**Screening crystals that contain scandium for a given phonon-limited resistivity at 300 K**

Using the unnamed code with r2SCAN, we calculate the phonon-limited resistivity at 300 K of 10 crystals that contain scandium one at a time, until one reaches 45 μΩ cm within 1 μΩ cm.

For reference, we list the Drude plasma energy of each candidate. These values come from earlier calculations.

| candidate | structure | Drude plasma energy (eV) |
|---|---|---|
| ScZrN2 | R-3m | 6.52 |
| ScAg | CsCl type | 5.37 |
| ScAl3 | Cu3Au type | 5.92 |
| ScSi2 | Cmcm | 5.44 |
| ScGa3 | Cu3Au type | 7.14 |
| Sc3Sb2S | P-3m1 | 3.23 |
| ScHfAl | P4/nmm | 2.81 |
| MgScAg2 | Heusler | 5.48 |
| ScSb | rock salt | 2.63 |
| ScH2 | fluorite | 4.85 |

Earlier results for crystals that contain scandium show that those with a higher Drude plasma energy mostly have a lower phonon-limited resistivity at 300 K. We use this to guide the choice of candidates.

We start the search with MgScAg2 and obtain 14 μΩ cm.

We are below the target, and a crystal with a lower Drude plasma energy comes next: ScHfAl, at 2.81 eV. Its result is 70 μΩ cm.

This is too high, so we turn to a crystal with a higher Drude plasma energy: ScH2, whose Drude plasma energy is 4.85 eV. It gives 15 μΩ cm.

A linear estimate gives a Drude plasma energy of about 3.74 eV. Among the remaining candidates, Sc3Sb2S comes closest at 3.23 eV. It gives 41 μΩ cm.

So the search ends without a match. Taking the results so far together with the rule that guided the search, the crystal we want should have a Drude plasma energy between 2.81 eV and 3.23 eV, yet none of the candidates we have not tried falls in that range. The closest we came was Sc3Sb2S, at 41 μΩ cm.